# Search for a target surface energy among films with (100) faces that contain sulfur

Calculations with PBE in Quantum ESPRESSO, carried out for one candidate at a time, are used to find which of 12 films with (100) faces that contain sulfur has a surface energy of 0.41 J/m² within 0.02 J/m².

From earlier calculations, the candidates have the following values of mean nearest-neighbour distance.

```
candidate       crystal structure    film  mean nearest-neighbour distance (Å)
Zn5Se3S2(100)               I-4m2   8.0 Å                                2.359
SnPb4SeS4(100)               I4mm   4.3 Å                                2.742
Pb5TeS4(100)                 C2/m  12.4 Å                                2.822
Cs2S3(100)                 Cmc2_1  15.7 Å                                2.632
MnCdS2(100)                Pmn2_1   6.1 Å                                2.397
In2SeS(100)                Pmn2_1   8.2 Å                                2.535
RuCS(100)                  Pmn2_1   4.3 Å                                1.837
LaCuSO(100)                P4/nmm   4.0 Å                                2.291
NaBiSeS(100)               Pmn2_1   6.3 Å                                2.730
Cd3TeSeS(100)                Imm2   8.9 Å                                2.616
PdPtS2(100)                  P2/m   9.2 Å                                2.300
CdHgS2(100)                Pmn2_1   6.3 Å                                2.495
```

Among films with (100) faces that contain sulfur, a larger mean nearest-neighbour distance has in earlier results mostly gone together with a lower surface energy, and the selection follows this relation. For the first candidate, SnPb4SeS4(100), the calculation gives 0.16 J/m². As the result falls short of the target, the next candidate has a smaller mean nearest-neighbour distance. This is CdHgS2(100), at 2.495 Å, which gives 0.24 J/m². Since the result is too low, PdPtS2(100) is chosen next for its smaller mean nearest-neighbour distance (2.300 Å). Its calculation yields 0.58 J/m². Following a straight line through the two most recent results leads to a mean nearest-neighbour distance near 2.397 Å. The next candidate is therefore MnCdS2(100), at 2.397 Å, giving 0.40 J/m². This crystal thus meets the target of 0.41 J/m² within the tolerance and ends the search after four runs.